Adjusting the biaxial strain in the (11-20) plane to reach a target density in In3BiO6 (R3)

At which biaxial strain in the (11-20) plane does the density of In3BiO6 (R3) reach 7.77 g/cm³, within 0.02 g/cm³? To answer this I ran calculations with PBEsol in VASP. Only the settings -2, -1, 0, +1 and +2 % can be run, and no values in between.

The first run, at -1 %, gave 8.02 g/cm³. With the result too high, I relied on the fact that stretching a crystal usually lowers its density. That points towards +1 %, which gave 7.85 g/cm³.

On a straight line through the two latest runs, the target falls at about +1.9 %. The run at +2 %, the closest available, gave 7.78 g/cm³. With this result the target is met within the tolerance, after three runs.